### Search over the pressure for a target density of TiH2 (fluorite)

At which pressure does the density of TiH2 (fluorite) come to 3.912 g/cm³, within 0.006 g/cm³? This is determined with PBE in VASP. No settings other than 0, 1.5, 3 and 4.5 GPa were considered in the runs.

The first calculation, at 0 GPa, results in 3.831 g/cm³.

It is known that pressure raises the density. As the current value is too low, 1.5 GPa is run next and gives 3.871 g/cm³.

Linear estimation from the last two results gives about 3.0 GPa. At 3 GPa, the nearest setting available, 3.910 g/cm³ is obtained.

The target of 3.912 g/cm³ is met within the tolerance, and the search is stopped.